**Screening films that contain sulfur by ionisation energy**

This search runs through 11 films that contain sulfur one by one. It stops at an ionisation energy of 4.559 eV, within 0.060 eV. All calculations use PBEsol in the unnamed plane-wave code. The table lists the band gap for each candidate. The values come from earlier calculations.

```
candidate         crystal structure    film  band gap (eV)
Zn2SeS(11-20)                  P3m1   5.8 Å          2.545
Pb2SeS(10-10)                  R-3m   4.9 Å          1.148
MgZn4Se4S(11-20)                R3m   6.0 Å          2.158
Zn2BeSe2S(11-20)               P3m1   7.6 Å          2.501
SiS2(110)                     I-42d   9.7 Å          2.389
MgZn4SeS4(11-20)                R3m   7.7 Å          2.422
TaAgS3(110)                    Cmcm   6.5 Å          0.363
PbSnS2(10-10)                  R-3m   8.3 Å          0.400
Pb7Se2S5(010)                  C2/m   8.5 Å          0.507
Mg6Se5S(010)                   C2/m  11.5 Å          1.210
BaTiS4(001)                    C2/c   5.6 Å          1.440
```

Earlier results cover films that contain sulfur. In these, the ionisation energy is mostly higher where the band gap is larger. The search uses this as a guide. Candidate one is Mg6Se5S(010). Result: 5.016 eV. The result is too high. Next is PbSnS2(10-10), with a smaller band gap (0.400 eV). It gives 4.568 eV. This crystal fits the requirement. No further candidates are needed.